The aim is to find, among 11 crystals of space group Amm2, a crystal whose degree of spin polarisation near the Fermi level is within 2 % of 24 %. Each candidate is calculated in turn with LAK in VASP. All crystal structures were relaxed beforehand with PBEsol. Known values of mean atomic mass for the candidates are given below.

```
candidate    mean atomic mass (u)
Fe2CoNi2Pd3                    76
CrW2CO2                        77
Fe4Co2NiPt                     74
Co4NiPd3                       77
VWO5                           45
Fe2Ni2Pd3Pt                    93
GaFe4Os2Sn                     99
Mn3W3B4                        76
Fe3Pt2Re3                     140
Fe3Pd2Re3                     117
CrW2As2C                       97
```

Among crystals of space group Amm2, a higher mean atomic mass has mostly gone with a lower degree of spin polarisation near the Fermi level in earlier results. The choice is guided by this. First, Fe4Co2NiPt is calculated, giving 62 %. Being too high, the result calls for a higher mean atomic mass. Fe3Pd2Re3, with 117 u, gives 18 %. This is too low, so a crystal with a lower mean atomic mass follows: GaFe4Os2Sn (99 u), which gives 22 %. This is the crystal sought, and the search ends.